**Searching among crystals of three elements for a given lattice thermal conductivity at 300 K**

Among 11 crystals of three elements, we seek one with a lattice thermal conductivity at 300 K of 20 W/(m K) (within 1 W/(m K)). Candidates are calculated singly, with PBEsol in the unnamed plane-wave code, until one meets this.

The mean atomic mass is already known for every candidate and is listed in the table below.

```
candidate	structure	mean atomic mass (u)
Al2In3Sb5	R3m	100.7
SiGe5N8	R-3m	35.9
SiSn3O8	Cmmm	42.7
Al3InAs4	Pmm2	61.9
Hg4SeS3	Pmm2	122.2
Cd2TeSe	I-42d	107.8
Al5InP6	C222	36.3
Ge3SnO8	Pmmm	38.7
Al5InSb6	C222	81.7
TaZn2N3	Cmc2_1	59.0
AlGa4Sb5	I-4m2	91.5
```

For crystals of three elements, previous results indicate that the lattice thermal conductivity at 300 K is mostly lower where the mean atomic mass is higher. The search makes use of this when choosing the next crystal. The search begins with TaZn2N3, for which the calculation gives 22 W/(m K). Since the value exceeds the target, the next candidate should have a higher mean atomic mass. This is Al3InAs4, at 61.9 u, which yields 20 W/(m K). This crystal meets the requirement, and the search is complete.